The task is to find, among 12 crystals of three elements, a crystal whose net spin moment per atom is 0.369 μB to within 0.070 μB. The net spin moment per atom is computed with revPBE in GPAW, one crystal after another. Before the calculations, all structures were relaxed with a different method, PBE.

Before starting, it helps to collect what earlier calculations tell us about the density of states near the Fermi level of each candidate:

<table>
<tr><th>candidate</th><th>structure</th><th>DOS within 0.2 eV of the Fermi level (states/eV per atom)</th></tr>
<tr><td>Cr2CuS4</td><td>P2/m</td><td>0.533</td></tr>
<tr><td>Fe2CoPd</td><td>P-6m2</td><td>1.218</td></tr>
<tr><td>TiCoCu2</td><td>Pmmm</td><td>0.609</td></tr>
<tr><td>FeCo2Pd</td><td>P4mm</td><td>0.844</td></tr>
<tr><td>VBO3</td><td>R-3c</td><td>0.415</td></tr>
<tr><td>MnAlGa2</td><td>Heusler</td><td>0.549</td></tr>
<tr><td>Mn6GePb</td><td>P4/mmm</td><td>0.945</td></tr>
<tr><td>InFe2Co</td><td>P4/mmm</td><td>0.814</td></tr>
<tr><td>Hf2TiSe6</td><td>Immm</td><td>0.539</td></tr>
<tr><td>FeCoB2</td><td>Amm2</td><td>0.625</td></tr>
<tr><td>AlFe2Co</td><td>P4/mmm</td><td>0.810</td></tr>
<tr><td>Mn3FeSi4</td><td>R3</td><td>0.701</td></tr>
</table>

Earlier results for crystals of three elements show that those with a higher density of states near the Fermi level mostly have a larger net spin moment per atom. We use this to decide which candidate to try next.

The first candidate is AlFe2Co, and its net spin moment per atom comes out as 1.485 μB. The value exceeds the target. Next is Cr2CuS4, with a lower density of states near the Fermi level, namely 0.533 states/eV per atom. The calculation gives 0.725 μB. That is too high, so the next candidate has a lower density of states near the Fermi level: VBO3, with 0.415 states/eV per atom. It gives 0.400 μB. We have found the crystal we were looking for, after three runs.